## Searching crystals that contain oxygen for a target band gap

Which of 15 crystals that contain oxygen has a band gap of 3.136 eV, within 0.100 eV? We calculated the band gap with vdW-DF-cx in SIESTA, one candidate at a time.

The table below lists the formation energy of each candidate from earlier calculations.

| candidate | structure | formation energy (eV/atom) |
|---|---|---|
| MoO3 | P2_1/m | -2.01 |
| Li2ZrO3 | C2/c | -3.02 |
| TiTaPb2O6 | P4/mmm | -2.47 |
| MgAlGaO4 | Imma | -2.70 |
| ZnGa4CdO8 | F-43m | -1.87 |
| GeSnO2 | Cm | -1.29 |
| SnPbO3 | P4/mbm | -1.57 |
| GaCuO2 | R-3m | -1.42 |
| Hf2SiSnO8 | Pmm2 | -2.59 |
| Na2HfSnO4 | Cm | -2.07 |
| LiLaSO | P4/nmm | -2.68 |
| ZnCu3O4 | Pmm2 | -0.75 |
| Rb2KCr2AgO8 | P-3m1 | -1.99 |
| LaYAg2W4O16 | C2 | -2.44 |
| ZnGeO3 | Amm2 | -1.62 |

Among crystals that contain oxygen, a higher formation energy mostly goes with a smaller band gap, according to earlier results. This trend guided the search.

We began with ZnGa4CdO8, which gives 1.915 eV. To raise the result, we chose TiTaPb2O6, whose formation energy is lower (-2.47 eV/atom). This gives 0.000 eV. TiTaPb2O6 does not follow the rule of thumb, since its result lies further from the target. The formation energy is not the only factor. To raise the result, we chose MgAlGaO4, whose formation energy is lower (-2.70 eV/atom). This gives 3.722 eV. The linear estimate for the formation energy is -2.66 eV/atom. Among those left, LiLaSO is closest, at -2.68 eV/atom. Its value is 3.164 eV. The result lies within the tolerance. This crystal is the one sought for a target of 3.136 eV, found after four runs.